The volume per atom of TiO2 (Pbca) should come to 10.750 Å³, within 0.010 Å³. The question is which strain along [010] under uniaxial stress achieves this, and rigid-ion Morse calculations in LAMMPS settle it. The calculations could be run only at -3, -1.5, 0, +1.5 and +3 %.

At 0 %, the first calculation yields 10.811 Å³.

The result is too high. Basic physics says that stretching a crystal usually gives it more volume. This makes -1.5 % the sensible next setting. It returns 10.745 Å³. It lies within the tolerance of the target. No further run is needed.